Here the goal is a maximum zone-centre phonon frequency without LO shift of 544.3 cm⁻¹, to within 20.0 cm⁻¹, and the candidates are 14 crystals of space group Cm. Using SevenNet-l3i5 in SevenNet, we calculate them one at a time. The table below collects the mean nearest-neighbour distance of each candidate, taken from earlier calculations.

| candidate | mean nearest-neighbour distance (Å) |
|---|---|
| ScAl3O6 | 1.823 |
| MgZn2CdTe4 | 2.723 |
| Al5NiCu | 2.535 |
| Al5CuIr | 2.585 |
| GaIn5N6 | 2.094 |
| La3LuO6 | 2.291 |
| Ga4In4As3P5 | 2.467 |
| TaNbAsP | 2.575 |
| Al3GaIn2Sb3As3 | 2.586 |
| Zn3CdO4 | 2.029 |
| Zn2GaIn3O8 | 2.029 |
| Sc3Al2InN6 | 2.154 |
| HfZnO3 | 1.987 |
| ZrSnPb2O6 | 2.134 |

Past results for crystals of space group Cm point the way, since a larger mean nearest-neighbour distance in these crystals has mostly come with a lower maximum zone-centre phonon frequency without LO shift. The first candidate is GaIn5N6, with a maximum zone-centre phonon frequency without LO shift of 575.6 cm⁻¹. The value lies above the target. A crystal with a larger mean nearest-neighbour distance should help, so ZrSnPb2O6 (2.134 Å) is next, giving 657.6 cm⁻¹. The result for ZrSnPb2O6 moved away from the target, against the rule of thumb, so the mean nearest-neighbour distance is not all that counts. The search goes on. Since the value exceeds the target, a crystal with a larger mean nearest-neighbour distance is chosen next. This is La3LuO6, at 2.291 Å, which gives 536.8 cm⁻¹. With this result, the search is over: this is the crystal we wanted, found after three runs.